Which of 12 crystals that contain sulfur has a minimum direct gap of 3.2 eV, within 0.2 eV? We calculate the minimum direct gap for one candidate at a time, using GLLB-SC in GPAW. The structures used here come from an earlier relaxation with r2SCAN. The following table lists the mean atomic mass of the candidates, which is already known.

```
candidate	mean atomic mass (u)
K2Hg3Ge2S8 (C2)	72.11
Pb2SeS (R-3m)	131.36
Cd2HgSeS2 (Imm2)	94.75
Li5PS4Cl2 (Amm2)	22.07
MgCd2S3 (Imm2)	57.55
GaTlS2 (I4/mcm)	84.56
Hf2Ti2SeS7 (Cm)	63.01
Zn4CdSe4S (Imm2)	72.19
Mg2SeS (I-42d)	39.91
Cd5SeS4 (Cm)	76.93
Zn4TeS3 (Cm)	60.66
MgZn5S6 (Pmm2)	45.30
```

Among crystals that contain sulfur, a higher mean atomic mass mostly goes with a smaller minimum direct gap. This is known from earlier results. It guided my choice. The search begins with Zn4TeS3. Its minimum direct gap is 1.7 eV. Since the result is too low, we look for a lower mean atomic mass. Mg2SeS has 39.91 u. Its result is 5.5 eV. From the last two results, a straight line suggests a mean atomic mass near 52.47 u. We take MgCd2S3, whose mean atomic mass is 57.55 u. The result is 3.3 eV. This result is within the tolerance, so the search is over. This is the crystal we wanted.